The aim is to identify which of 8 crystals that contain silver has a band gap of 2.034 eV, within 0.040 eV. The band gap is calculated for one candidate at a time with r2SCAN0 in VASP.

For each candidate, the mean nearest-neighbour distance has been obtained in earlier calculations. These values are listed here.

```
candidate     structure  mean nearest-neighbour distance (Å)
HfBeAg2S4         I-42m                                2.276
ZnAg2GeSe2S2       Fmm2                                2.356
InAgSe2           I-42d                                2.604
BeAg2SnS4         I-42m                                2.273
AgGaS2            P-4m2                                2.353
GaAgSe2           P-4m2                                2.475
In2CuAgSe4          I-4                                2.517
GaAgTe2           P-4m2                                2.673
```

In earlier results for crystals that contain silver, the mean nearest-neighbour distance and the band gap mostly move in opposite directions: a larger mean nearest-neighbour distance goes with a smaller band gap. This trend is used in selecting the next candidate. The search begins with BeAg2SnS4, giving 2.530 eV. To bring the value down, the search moved to a larger mean nearest-neighbour distance: ZnAg2GeSe2S2, with 2.356 Å, gave 2.041 eV. This is within the tolerance of the target, so this crystal is the one sought, and the search was ended after two runs.